We want the biaxial strain in the (001) plane that brings the band gap of Ge (P4_32_12) to 0.65 eV, with a tolerance of 0.01 eV. To find it, we run calculations with r2SCAN+rVV10 in VASP at several settings. For this exercise, a calculation can be done at -0.5, 0, +0.5 and +1 %, but not in between or beyond these values.

The first run, at 0 %, gives 0.75 eV. Too high so far. To see which way the value moves, we make a second run at −0.5 %, which gives 0.79 eV. A linear estimate from the last two runs puts the target at roughly +1.25 %. The nearest setting we can use is +1 %, which gives 0.65 eV. This is within the tolerance, so the search ends here.